Among 9 crystals of space group P4mm, the workflow seeks one with an electronic permittivity within 0.090 of 4.743, calculating the electronic permittivity with PBE in VASP for one candidate at a time.

The following minimum direct gaps come from earlier calculations on the candidates.

```
candidate    minimum direct gap (eV)
ZrTiGe2O6                        2.9
NaHf2BiO6                        2.8
NaZr2BiO6                        2.8
RbTaO3                           2.8
NaTi2BiO6                        2.4
CsNaHI                           3.4
Cs2Rb2BrCl3                      4.6
KNbSO2                           1.7
MgTiO3                           3.2
```

In earlier results on crystals of space group P4mm, minimum direct gaps and electronic permittivities mostly move in opposite directions, a larger minimum direct gap going with a lower electronic permittivity. The search relies on this.

Starting with NaTi2BiO6, the result is 5.197.

To lower the result, NaHf2BiO6 is tried, with a larger minimum direct gap of 2.8 eV. It gives 4.785.

This crystal is the one sought, and the search ends.